This section describes a search over 12 crystals that contain tungsten. The target is a Debye temperature of 214 K, with a tolerance of 10 K, and each Debye temperature is computed with CHGNet 0.3.0 in the chgnet package, one candidate at a time. Earlier calculations provide the mean nearest-neighbour distance of every candidate, as summarized in the following table.

```
candidate     structure  mean nearest-neighbour distance (Å)
GaInCu2W4O16         C2                                1.921
Hf2WSiO8             P2                                1.917
WSn3Pb3O12           R3                                2.094
VWO5             Pmn2_1                                1.838
WGeO5              Pmma                                1.905
TaW2O8             Cmmm                                1.965
WSi2             P6_422                                2.559
WP              WC type                                2.461
TiW2               Fmmm                                2.730
NaTiAgWO6            R3                                1.990
WSn3O8               P2                                2.022
W2MoO9            P-3m1                                1.927
```

In crystals that contain tungsten, as earlier results show, the Debye temperature mostly decreases as the mean nearest-neighbour distance becomes larger. This served as our guide in the search.

First we calculate WP and obtain 228 K.

Too high, so we move to a larger mean nearest-neighbour distance. The candidate WSi2 has 2.559 Å and gives 218 K.

This crystal is the one the search was after. Finding it took two runs in total.